This section searches 13 crystals of three elements for a maximum zone-centre phonon frequency without LO shift of 557.5 cm⁻¹ ± 20.0 cm⁻¹. Calculations use PET-OMat-S in UPET 0.3.1, one candidate at a time. The table lists the volume per atom of every candidate, taken from earlier calculations.

```
candidate          volume per atom (Å³)
Zn3Pt3Sn2 (P-6m2)                17.304
TaRuN2 (P-3m1)                   10.446
ZnCd3Te4 (P3m1)                  34.636
WSnS4 (Imma)                     23.709
ScAlB4 (Pmmm)                     9.161
AlCo2Ni (P2_1/m)                 11.494
TiCr2Ga5 (I4/mmm)                15.150
Zr2SiC (Pmmn)                    16.247
Sc3AlN4 (P4/mmm)                 10.901
Zr6C5N (C2/m)                    12.915
Co2RhRu (C2/m)                   12.507
Mn2Fe2Ni (Fmm2)                  11.276
CdCu2O3 (P6_3mc)                 13.276
```

Earlier results for crystals of three elements show that those with a larger volume per atom mostly have a lower maximum zone-centre phonon frequency without LO shift. This guides the choice of candidates.

1. For Sc3AlN4, the first candidate, the calculation gives 742.1 cm⁻¹.
2. Above target. A candidate with a larger volume per atom is taken: Zr2SiC, volume per atom = 16.247 Å³, giving 554.4 cm⁻¹.

This is the crystal being searched for, and the search ends.